The question here is at which pressure the lattice parameter c of TiTaNbC3 (P-3m1) reaches 15.34 Å, within 0.01 Å. We answer it with SevenNet-0 calculations in SevenNet. Only a fixed set of settings is available for runs, namely 0, 2, 4 and 8 GPa.

The first result, at 0 GPa, is 15.38 Å. So far the result is too high. The physics helps here: pressure usually shortens the lattice parameters. Following that, we go to 4 GPa, which gives 15.31 Å. A linear estimate based on the last two runs lands at about 2.3 GPa. The run at the nearest setting, 2 GPa, gives 15.34 Å. This is close enough to the target of 15.34 Å, which ends the search after three runs.